**Dependence of the density of Ge3Sn2Te3Se2 (Cm) on biaxial strain in the (001) plane**

This section determines the biaxial strain in the (001) plane required for Ge3Sn2Te3Se2 (Cm) to reach a density of 6.47 g/cm³ within 0.03 g/cm³. All runs were performed in VASP 6.6.1 at the PBEsol level. Of all conceivable settings, runs are possible only at -3, -1.5, 0, +1.5 and +3 %.

Starting at 0 % gave 6.21 g/cm³. It is known that stretching a crystal usually lowers its density. Because the current value is too low, -1.5 % was chosen next, and it yielded 6.35 g/cm³. Joining the last two results by a straight line puts the target at roughly -2.8 %. At -3 %, the nearest available setting, the result was 6.48 g/cm³. The required value of 6.47 g/cm³ is reproduced within the tolerance. No further settings were tried.

The sequence of runs is reproduced in the table that follows.

\begin{tabular}{lr}
\hline
strain (\%) & density (g/cm³) \\
\hline
0 & 6.21 \\
-1.5 & 6.35 \\
-3 & 6.48 \\
\hline
\end{tabular}